Which of 13 crystals that contain cobalt reaches a formation energy of -0.299 eV/atom, within 0.030 eV/atom? Candidates are calculated one after another with PBEsol in GPAW 26.7.0.

The candidates and their mean nearest-neighbour distances, from earlier calculations:

```
candidate   structure  mean nearest-neighbour distance (Å)
Al10CoMo          R-3                                2.665
Co2WSnO7           Cm                                1.883
CoIrRuSi6        I4mm                                2.368
Fe7Co           Im-3m                                2.430
Ga3Co        P4_2/mnm                                2.349
Co4W4B2AsP         Pm                                2.234
Al2CoMo        P4/mmm                                2.512
CoPd2PtSi4         Pm                                2.358
CoCu             Imma                                2.485
Al4Co3Ru       P4/mmm                                2.477
CoRu            P-3m1                                2.484
GaFe2Co3       P4/mmm                                2.434
CoIr2Ru3        P-3m1                                2.607
```

In earlier results for crystals that contain cobalt, the mean nearest-neighbour distance and the formation energy mostly rise together. A candidate with a larger mean nearest-neighbour distance is therefore expected to have a higher formation energy. First run: Al10CoMo, giving -0.131 eV/atom. The result is above target. Next is CoIr2Ru3, with a smaller mean nearest-neighbour distance of 2.607 Å, giving 0.076 eV/atom. The rule of thumb fails for CoIr2Ru3: its result is further from the target. Factors besides mean nearest-neighbour distance play a part. To bring the value down, Fe7Co (mean nearest-neighbour distance 2.430 Å, so smaller) is tried: -0.008 eV/atom. Ga3Co follows, chosen for its smaller mean nearest-neighbour distance of 2.349 Å. Result: -0.311 eV/atom. The target is met within the tolerance, and this crystal ends the search.